Calculations with PBEsol, carried out in VASP, are used to find the biaxial strain in the (001) plane at which Sr2SeSO2 (Cc) has a minimum direct gap of 1.25 eV, to within 0.01 eV. At settings other than 0, +1, +2 and +3 %, no runs could be done.

The calculation at 0 % serves as a starting point and gives 1.12 eV. The value from the first run is too low, and that run used the extreme setting. Accordingly, the search continues on the one remaining side with +2 %, which gives 1.25 eV. The result therefore agrees with the target of 1.25 eV within the tolerance, and no further run is needed.